### Searching among crystals that contain mercury for a target formation energy

Here the question was which of 11 crystals that contain mercury reaches a formation energy of −0.2324 eV/atom, to within 0.0100 eV/atom. The candidates were done one after another with LDA in SIESTA.

We already have the mean nearest-neighbour distance of each candidate from previous calculations. They are:

\begin{tabular}{lrr}
\hline
candidate & structure & mean nearest-neighbour distance (Å) \\
\hline
Ba2Ca2Zn3HgO8 & P4/mmm & 2.12 \\
HgS & wurtzite & 2.50 \\
CdHgSeS & I-4m2 & 2.55 \\
Hg2AsI & R3m & 2.66 \\
ZnHg2PbTe4 & R3m & 2.78 \\
Hg5SeS4 & I-4m2 & 2.54 \\
HgCdTe2 & I-42d & 2.79 \\
MgHgTe10 & C2/m & 2.85 \\
ZnHgTeSe & P3m1 & 2.56 \\
Hg5Te4S & R3m & 2.68 \\
HgPbSeS & P3m1 & 2.64 \\
\hline
\end{tabular}

Among crystals that contain mercury, a larger mean nearest-neighbour distance has mostly gone with a higher formation energy in earlier results. I used that to guide the choice. Starting with ZnHg2PbTe4, the calculated formation energy is −0.1122 eV/atom. The result is above the target. I therefore moved to a crystal with a smaller mean nearest-neighbour distance, namely Hg5Te4S (2.68 Å), which gives −0.1442 eV/atom. The value is too high. Going to a smaller mean nearest-neighbour distance leads to Hg2AsI at 2.66 Å, which gives −0.1651 eV/atom. That is too high, so the next candidate should have a smaller mean nearest-neighbour distance: HgPbSeS, with a mean nearest-neighbour distance of 2.64 Å. It gives −0.2734 eV/atom. So the search ends here with no hit. It is worth seeing how that conclusion is reached. The results and the guiding rule together say the wanted crystal should have a mean nearest-neighbour distance between 2.64 Å and 2.66 Å, and when I checked the candidates we had not run yet, none of them fell between those values. The closest result was HgPbSeS's, at −0.2734 eV/atom.